# Finding the pressure that gives W2Si3Ge (Imma) a chosen lattice parameter c

The task: find the pressure at which W2Si3Ge (Imma) has a lattice parameter c of 7.936 Å, within 0.003 Å. We calculate with PBE in CP2K. Here the calculation accepts only a few settings, namely 0, 1.5, 3 and 6 GPa.

We begin at 0 GPa, which gives 7.971 Å. So far the result is too high. We know that pressure usually shortens the lattice parameters. This points us to 1.5 GPa, and the run there gives 7.953 Å.

If we draw a straight line through the last two results, it hits the target near 2.9 GPa. At 3 GPa, the nearest setting, we obtain 7.936 Å. This result meets the target within the tolerance, and the search ends.

Here are all the runs from this section, in the order we carried them out.

| pressure (GPa) | c (Å) |
|---|---|
| 0 | 7.971 |
| 1.5 | 7.953 |
| 3 | 7.936 |